### Setting the biaxial strain in the (100) plane to match a wanted strain normal to the plane for TiRu2Mo (P4/mmm)

The question here is at which biaxial strain in the (100) plane the strain normal to the plane of TiRu2Mo (P4/mmm) reaches 0.64 %, within 0.10 %. We answer it with r2SCAN calculations in VASP 6.6.1. Calculations are possible at -1.6, -0.8, +0.8 and +1.6 %, and at no other settings.

Running at +0.8 % first, we obtain -0.60 %. The current result is too low. It is known that a crystal that is stretched in a plane usually gets thinner across it, so the search continues with -1.6 %. This gives 1.40 %. From the last two runs, a linear estimate lands at about -0.69 %. The closest setting we have is -0.8 %. There the value is 0.67 %. The result falls within the tolerance, which completes the search.

For reference, here are all of the runs from this section in the order they were made.

```
strain (%)  normal strain (%)
0.8                     -0.60
-1.6                     1.40
-0.8                     0.67
```